For WMoN2 (P3m1), we search for the biaxial strain in the (11-20) plane that yields a density of 10.807 g/cm³, allowing a deviation of 0.009 g/cm³. Each trial is a calculation with PBE in VASP. The calculations, however, can only be carried out at -0.75, 0, +0.75 and +1.5 %, and at no other settings.

We begin at 0 %, where the calculation yields 10.751 g/cm³.

The result up to this point is too low. It is known that stretching a crystal usually lowers its density, so the setting has to be shifted accordingly, and with -0.75 % the calculation gives 10.812 g/cm³.

With this result inside the tolerance, the search stops, having taken two runs in total.